Which of these 12 crystals of space group P4/nmm has a quasiparticle mass enhancement of 1.044, within 0.020? I calculated the quasiparticle mass enhancement with PBEsol+DMFT in w2dynamics, one candidate at a time. All structures come from an earlier relaxation with r2SCAN. DMFT describes the paramagnet at 600 K.

I collected the maximum lasting d-shell moment of the candidates from earlier calculations in this table:

| candidate | max. lasting moment of a d shell (μB) |
|---|---|
| WMoSi4 | 0.00 |
| NiRu | 0.16 |
| TaNi | 0.04 |
| TiTaCu | 0.15 |
| Cr4GaIn | 0.95 |
| TiTaN | 0.08 |
| NiPdGe | 0.02 |
| WMo | 0.04 |
| InMo | 0.08 |
| TiCuW | 0.08 |
| TaPd | 0.00 |
| AlCoGe | 0.12 |

The choice follows a trend seen earlier among crystals of space group P4/nmm, where a larger maximum lasting d-shell moment mostly goes with a larger quasiparticle mass enhancement.

I began with TiTaN and got 1.065.

To bring the value down I chose WMo, with a smaller maximum lasting d-shell moment (0.04 μB). It gives 1.052.

This is the crystal I was looking for, so the search ends here.